Here 8 crystals that contain indium are checked one at a time for an effective hole mass of 0.54 mₑ, to within 0.02 mₑ, using optB88-vdW in VASP. All structures had been relaxed with r2SCAN before these calculations. Here is the minimum direct gap of each candidate, from earlier calculations.

| candidate | minimum direct gap (eV) |
|---|---|
| ScAlIn2N4 (I-4m2) | 1.137 |
| Ga2InP3 (P3m1) | 0.843 |
| AlIn2N3 (Immm) | 1.109 |
| K2GaInS4 (I-4) | 2.160 |
| Li2GaInS4 (I-4) | 2.534 |
| AlIn3N4 (Pm) | 0.406 |
| Ga3In2N5 (I-4m2) | 0.542 |
| Na2GaInS4 (I-4) | 2.232 |

The choice is guided by earlier results for crystals that contain indium. There, crystals with a larger minimum direct gap mostly had a larger effective hole mass. The search opens with AlIn3N4, whose effective hole mass is 0.19 mₑ. That is too low, so next is a crystal with a larger minimum direct gap. This is AlIn2N3, at 1.109 eV, and it gives 0.54 mₑ. That matches 0.54 mₑ within the tolerance, so this is our crystal.